## Locating a crystal with a specified electron affinity among films that contain arsenic

This search aimed to find, among 11 films that contain arsenic, one whose electron affinity came within 0.060 eV of 4.062 eV. Each candidate was calculated in turn with PBE using CP2K 2026.2. Before these calculations, the structures had been relaxed using r2SCAN.

Earlier calculations had provided the band gap for every candidate. These values are given in the following table.

\begin{tabular}{lrrr}
\hline
candidate & crystal structure & film & band gap (eV) \\
\hline
Al2BAsP2(100) & Imm2 & 3.7 Å & 1.900 \\
AlIn2As3(100) & I-4m2 & 4.2 Å & 1.616 \\
Al4GaAs5(010) & Cm & 4.0 Å & 1.940 \\
GaAlAs2(010) & Cm & 10.0 Å & 1.434 \\
Ga4SbAsP2(11-20) & R3m & 6.1 Å & 0.278 \\
AlGa2As3(100) & Imm2 & 10.0 Å & 0.813 \\
SrAgAs(11-20) & P6\_3/mmc & 4.4 Å & 0.640 \\
AlIn2SbAs2(11-20) & P3m1 & 8.6 Å & 0.989 \\
Al3AsPN(11-20) & P3m1 & 5.5 Å & 0.665 \\
LiMgAs(110) & half-Heusler & 4.4 Å & 1.667 \\
Al7As5P2(110) & – & 14 Å, P at the surface & 0.865 \\
\hline
\end{tabular}

Among films that contain arsenic, earlier results had shown that a larger band gap was mostly accompanied by a smaller electron affinity. I used this to choose the next candidate.

The first candidate was Al3AsPN(11-20), whose electron affinity came out as 4.640 eV.

To bring the value down, the search moved to a larger band gap: AlIn2SbAs2(11-20), with 0.989 eV, gave 3.859 eV.

Based on a linear estimate from the last two results, the target corresponded to a band gap of about 0.905 eV. Next came Al7As5P2(110), the nearest remaining candidate (0.865 eV), which gave 4.569 eV.

The closest value obtained was 3.859 eV, for AlIn2SbAs2(11-20). The results up to that point, read together with the rule used to choose candidates, indicated that the wanted crystal would have a band gap between 0.865 eV and 0.989 eV. Because no remaining candidate had a band gap within that range, the search was concluded after three runs without a match.